Finding the strain along [001] under uniaxial stress that gives VWN2 (Imm2) a target mean nearest-neighbour distance

The question addressed here is what strain along [001] under uniaxial stress gives VWN2 (Imm2) a mean nearest-neighbour distance of 2.1321 Å, to within 0.0005 Å. Each step is a calculation with PBE, carried out in VASP. The available settings are limited to 0, +0.8, +1.6 and +2.4 %.

A first calculation at 0 % returns 2.1261 Å.

The current value is too low, and stretching a crystal usually moves its atoms apart. The search therefore continued with +0.8 %, which produced 2.1318 Å. The value is accepted, being within the tolerance, and the search ends.